# Choice of biaxial strain in the (100) plane for a target volume per atom of Ba3Ti2SnO9 (P4/mmm)

We search for the biaxial strain in the (100) plane that brings the volume per atom of Ba3Ti2SnO9 (P4/mmm) to 13.240 Å³, within 0.010 Å³, using rigid-ion Morse calculations in LAMMPS. Results can be obtained for -1, -0.5, 0, +0.5 and +1 %, but not for intermediate or other settings.

The run at −0.5 % comes first and gives 13.172 Å³. The value so far is too low. Since stretching a crystal usually gives it more volume, the next setting is +0.5 %, which gives 13.308 Å³. By linear estimate from the last two runs, the target lies at about 0.00 %. The run at 0 %, the nearest setting available, gives 13.239 Å³. With the target of 13.240 Å³ met within tolerance, no further run is needed. The search took three runs.